A search over pressure for a target mean nearest-neighbour distance in PbTiO3 (cubic perovskite)

This protocol describes a search for the pressure at which the mean nearest-neighbour distance of PbTiO3 (cubic perovskite) equals 2.1213 Å within 0.0020 Å. All runs use MACE-MPA-0+D3(BJ) in MACE 0.3.16. Keep in mind that calculations are possible at 0, 2.5, 5, 7.5 and 10 GPa and at no other settings.

Run 1 is made at 10 GPa. Result: 2.1044 Å. Known from physics: pressure usually brings the atoms closer together. With the current value too low, the search moves to 5 GPa and obtains 2.1204 Å. That is close enough to the target, and no further run is needed.